The task is to find the strain along [001] under uniaxial stress at which V7Ru (I4/mmm) has a mean nearest-neighbour distance of 2.546 Å, within 0.001 Å. I use r2SCAN in VASP 6.6.1 for the calculations. Runs are available at -4.5, -3, -1.5 and 0 % and at no other setting.

I begin with 0 %, which yields 2.554 Å. The value so far is too high. Since stretching a crystal usually moves its atoms apart, I know which side to search on, and I try -1.5 % next. It gives 2.550 Å. According to a linear estimate from the last two runs, about -3.0 % should hit the target. The nearest available choice is -3 %. It yields 2.546 Å. This meets the target of 2.546 Å within the tolerance, and the search stops.